At which thickness of a hydrogen-capped film with (110) faces does the band gap of SiGe (zinc blende) reach 1.426 eV, within 0.040 eV? This was determined by PBEsol calculations in VASP. The available settings are limited to 5.9, 9.8, 13.7 and 17.6 Å.

The value obtained at 17.6 Å, the starting point, is 0.733 eV.

The value from the first run, taken at an end of the range, was too low. Since the search cannot go further in that direction, it proceeds to 13.7 Å, where the value is 0.814 eV.

The last step went in the right direction but not far enough, so the next run is at 9.8 Å, which gives 0.978 eV.

Since the last change was in the correct direction but insufficient, 5.9 Å is tried next and yields 1.439 eV.

The search ends at 5.9 Å, where the value of 1.439 eV meets the target. In total, four runs were needed.